### Finding the biaxial strain in the (001) plane that gives EuBi2BrO4 (P4/mmm) a set mean nearest-neighbour distance

We calculate the mean nearest-neighbour distance of EuBi2BrO4 (P4/mmm) with PET-OMat-S in UPET at several values of the biaxial strain in the (001) plane until it equals 2.457 Å within 0.003 Å. Only the settings -2.4, -1.2, 0, +1.2 and +2.4 % are available for runs.

The first run, at 0 %, gives 2.445 Å. The value is too low. Since stretching a crystal usually moves its atoms apart, the next setting is +2.4 %, which gives 2.471 Å.

A linear estimate puts the target at about +1.1 %, so +1.2 % is next and gives 2.458 Å. The answer is +1.2 %, where the value is 2.458 Å, found in three runs.

Here are the runs in the order they were carried out.

```
strain (%)	mean nearest-neighbour distance (Å)
0	2.445
2.4	2.471
1.2	2.458
```